Sought among 12 crystals that contain phosphorus: a minimum direct gap of 1.25 eV, within 0.07 eV. Candidates are calculated one at a time with PBEsol in Quantum ESPRESSO 7.5. Known mean atomic mass of each candidate:

| candidate | structure | mean atomic mass (u) |
|---|---|---|
| Ga3In4AsP6 | R3m | 66.4 |
| Al2GaP3 | C222 | 36.1 |
| Al3InAs3P | Pm | 56.4 |
| B4Sb3P | Cm | 54.9 |
| Al4GaAs2P3 | R3m | 42.0 |
| MgVPO6 | Cm | 22.5 |
| AlGa3P4 | Amm2 | 45.0 |
| Ga7AsP6 | R3m | 53.5 |
| AlGa5P4N2 | Cm | 44.0 |
| MgZn2P2 | P-3m1 | 43.4 |
| Al4As3P | R3m | 45.5 |
| Al5As4P | R3m | 46.6 |

Previous results for crystals that contain phosphorus mostly pair a higher mean atomic mass with a smaller minimum direct gap, and candidates are chosen accordingly. For B4Sb3P, the first candidate, minimum direct gap is 0.56 eV. Since the target is undershot, the next candidate is MgZn2P2, whose mean atomic mass is lower at 43.4 u, and it returns 1.27 eV. This crystal is the one looked for, and the search ends here.